The density of Ga3Sb2As3N4 (P3m1) was to be brought to 6.05 g/cm³, within 0.02 g/cm³, by choosing the pressure. Each run used r2SCAN+rVV10 in VASP. Runs were possible only at 0, 1, 2 and 3 GPa.

A first calculation at 0 GPa returned 5.90 g/cm³. It is known that pressure raises the density. Because the current value was too low, 2 GPa was chosen next. It gave 6.16 g/cm³. The last two results, joined by a straight line, pointed to about 1.2 GPa. The nearest setting was 1 GPa, which gave 6.04 g/cm³. That met the target of 6.05 g/cm³ within the tolerance, which closed the search.